# Crystals of three elements: identification of a crystal with a target band gap

This section searches 10 crystals of three elements for a band gap of 3.16 eV, within 0.30 eV. Calculations are done individually with VASP 6.6.1, using mBJ. The calculations were performed on structures previously relaxed with r2SCAN. Known values of the mean atomic mass for all candidates are given in the following table.

```
candidate,mean atomic mass (u)
MnGeO3 (R3c),35
MgCO3 (R-3c),17
ZrHf3O8 (P1),63
Al2SiO5 (Cmcm),20
NbFeO4 (P2/c),35
Sn4Te3S (Pm-3m),111
KCuO (I4/mmm),40
CaTiO3 (I4/mcm),27
MnSnO3 (R-3),44
GeBi2Te4 (I-4m2),143
```

For crystals of three elements, earlier results indicate that a higher mean atomic mass mostly goes with a smaller band gap. The next candidate is chosen on this basis.

For MnSnO3, the first candidate, the calculated band gap is 1.82 eV. The result falls short of the target. The next candidate has a lower mean atomic mass: CaTiO3 (27 u), which gives 3.27 eV. The crystal therefore matches the target, and no further candidates are needed.